Finding the biaxial strain in the (001) plane that gives Ge7C (C2/m) a target density

At which biaxial strain in the (001) plane does the density of Ge7C (C2/m) reach 5.451 g/cm³, within 0.009 g/cm³? I answer this with LDA calculations in SIESTA 5.4.2. My calculations cover 0, +0.75, +1.5 and +2.25 % and nothing else.

My first run is at 0 % and yields 5.508 g/cm³. The value so far is too high. Since stretching a crystal usually lowers its density, I moved to +1.5 %, which gave 5.387 g/cm³. A linear estimate gives about +0.71 %. The nearest setting to that is +0.75 %, where the result is 5.446 g/cm³. This falls within the tolerance, so I ended the search.

The following table gives every run from the steps above, listed in the order I ran them.

| strain (%) | density (g/cm³) |
|---|---|
| 0 | 5.508 |
| 1.5 | 5.387 |
| 0.75 | 5.446 |